## The biaxial strain in the (0001) plane at which NbN (NiAs type) reaches a given mean nearest-neighbour distance

The target is a mean nearest-neighbour distance of 2.226 Å for NbN (NiAs type), within 0.002 Å. The setting to vary is the biaxial strain in the (0001) plane. Each run uses r2SCAN in the unnamed code. Runs are possible only at -2, -1, 0, +1 and +2 %.

The calculation at 0 % comes first. It gives 2.210 Å. The current value is too low. Physics tells us that stretching a crystal usually moves its atoms apart. This points to +1 %, which gives 2.220 Å. Draw a straight line through the last two results. It meets the target near +1.6 %. So the next run is at +2 %, which gives 2.229 Å. No setting meets the target. The settings +1 % and +2 % are neighbours, and 2.226 Å lies between their results. Neither is close enough. The nearest is +2 %, which gives 2.229 Å. Linear interpolation puts the target at about +1.7 %.